Among 11 crystals of space group P3m1, I looked for one with an effective electron mass of 0.239 mₑ (within 0.010 mₑ), calculating the candidates one after another with PBE in ABINIT 10.8.3. Before these calculations, all structures had been relaxed with PBEsol. Earlier calculations already give the band gap for every candidate, as listed here:

| candidate | band gap (eV) |
|---|---|
| ZnCd5Se4S2 | 0.694 |
| Al2InP3 | 1.292 |
| YScO3 | 3.720 |
| Si7SnC8 | 0.932 |
| CdPbTeSe | 0.624 |
| AlGaBN3 | 2.900 |
| Cd5SnSe4S2 | 0.682 |
| Cd5HgTe6 | 0.382 |
| ZnSiN2 | 0.773 |
| AlGaInP3 | 1.141 |
| Zn2SeS | 1.518 |

Since earlier results for crystals of space group P3m1 show that a larger band gap mostly comes with a larger effective electron mass, that relation is used to decide which candidate to try.

1. For the first candidate, CdPbTeSe, the calculated effective electron mass is 0.168 mₑ.
2. The result is too low, so a crystal whose band gap is larger comes next. That is Si7SnC8 (0.932 eV), which gives 0.383 mₑ.
3. A straight line through the last two results puts the target at a band gap of about 0.726 eV. Of the remaining candidates, ZnCd5Se4S2 comes closest at 0.694 eV, and it gives 0.086 mₑ.
4. A linear estimate from the last two results points to a band gap of roughly 0.817 eV. The nearest remaining crystal is ZnSiN2 (0.773 eV), and its result is 0.241 mₑ.

That matches the target of 0.239 mₑ, and the search ends after four runs.